Finding a crystal with a target formation energy among crystals that contain antimony

I ask which of 12 crystals that contain antimony has a formation energy of -1.38 eV/atom, within 0.03 eV/atom, and calculate the formation energy one candidate at a time with PBEsol in CP2K. Below, the candidates are listed with their mean atomic mass, which is already known.

| candidate | mean atomic mass (u) |
|---|---|
| Al3Ga3Sb2As2P2 (Pc) | 62.1 |
| Si2SbAs3O14 (P3) | 31.3 |
| Al2GaSbAs2 (Cm) | 65.9 |
| InSb (R-3m) | 118.3 |
| BaNbAg2Sb4 (P4mm) | 116.6 |
| AlGa3Sb4 (R3m) | 90.4 |
| GeSb2Se4 (R-3m) | 90.3 |
| CaOs4Sb12 (Im-3) | 133.1 |
| LaYCu2Sb4 (P4mm) | 105.2 |
| GeBiSbSe4 (I-4m2) | 102.8 |
| LiSbS2 (I4_1/amd) | 48.2 |
| Al4Sb2AsP (Cm) | 57.2 |

For crystals that contain antimony, earlier results indicate that the formation energy is mostly higher where the mean atomic mass is higher. This guides my choice. I start with InSb, whose formation energy comes out as 0.00 eV/atom. The value lies above the target, so I select Si2SbAs3O14, with a lower mean atomic mass of 31.3 u. I find -1.40 eV/atom. This crystal is the one sought, as its value is close enough to -1.38 eV/atom to meet the tolerance.